We are looking for a crystal among 13 crystals of space group P3m1 that contain selenium whose formation energy is -0.690 eV/atom to within 0.030 eV/atom. The formation energy is calculated for one candidate after another, using PBEsol in GPAW 26.7.0. Before starting, it helps to look at the volume per atom of the candidates, which earlier calculations have already provided.

```
candidate    volume per atom (Å³)
Hg4TeSeS2                   28.57
Zn3Cd3Se2S4                 22.92
Mg4Te2SeS                   28.52
Hg6Te5Se                    33.55
Mg3HgSe2S2                  25.05
Zn3Pb3Te5Se                 33.69
Cd2TeSe                     30.88
Zn6Te5Se                    26.87
Cd6Te5Se                    32.84
ZnBeSe2                     19.65
Hg6TeSeS4                   27.58
ZnCdHgSe3                   26.39
Zn2SeS                      20.77
```

To choose among the candidates, we relied on a trend seen in earlier results for crystals of space group P3m1 that contain selenium: a larger volume per atom mostly goes with a higher formation energy. Our first choice is Hg4TeSeS2, with a calculated formation energy of -0.180 eV/atom. Since we are above the target, we look for a smaller volume per atom. For Zn2SeS it is 20.77 Å³, and the result is -0.734 eV/atom. Drawing a straight line through the last two results, we expect the target near a volume per atom of 21.39 Å³. The closest remaining candidate is Zn3Cd3Se2S4 (22.92 Å³), which yields -0.668 eV/atom. That matches the target of -0.690 eV/atom, and so this crystal is the one sought. The search took three runs in total.